## Pressure as a route to a target lattice parameter c in Ag3SbS3 (R3c)

Calculations with PBE in the unnamed code are used to find at which pressure the lattice parameter c of Ag3SbS3 (R3c) comes to 9.5176 Å, within 0.0200 Å. Runs could be performed at 0, 0.5, 1, 1.5 and 2 GPa and at no other settings.

Starting at 0 GPa, the value obtained is 9.6394 Å.
Here the value was too high, and pressure usually shortens the lattice parameters. The next setting chosen on that basis was 1 GPa, giving 9.3938 Å.
Drawing a straight line through the last two results puts the target near 0.50 GPa, so the next run is at 0.5 GPa, the closest setting available. It gives 9.5049 Å.
The result falls within the tolerance, which concluded the search.